Target: a volume per atom of 20.00 Å³ ± 0.03 Å³ for AlP (wurtzite). Parameter varied: biaxial strain in the (0001) plane. Method: PBEsol, VASP 6.6.1. The protocol allows calculations at -2.25, -1.5, -0.75 and 0 % and at no intermediate or further settings.

At -2.25 % the first result is 19.79 Å³. The current result is too low. It is known that stretching a crystal usually gives it more volume, so the search moves to -0.75 %, where the value is 20.24 Å³. A straight line through the last two runs reaches the target at about -1.55 %. The nearest available setting is -1.5 %, which gives 20.01 Å³. The value is within the tolerance, which ends the search after three runs.